This search finds the biaxial strain in the (001) plane that brings the density of B3AsN2 (I-4m2) to 4.52 g/cm³, with a tolerance of 0.01 g/cm³. All runs were done with PBEsol in Quantum ESPRESSO 7.5. Keep in mind that the calculations are available at -1.6, -0.8, 0, +0.8 and +1.6 % and at no other settings.

Starting at 0 %, we obtain 4.63 g/cm³. At this point the result is too high. It is known that stretching a crystal usually lowers its density. Following that, the next run uses +0.8 %, and the value there is 4.57 g/cm³. A straight line through the last two runs reaches the target at about +1.47 %. The nearest available setting is +1.6 %, which gives 4.52 g/cm³. That result is close enough to the target, and the search ends.

All of the runs discussed so far are summarised below, in the order in which they were performed.

```
strain (%)  density (g/cm³)
0                      4.63
0.8                    4.57
1.6                    4.52
```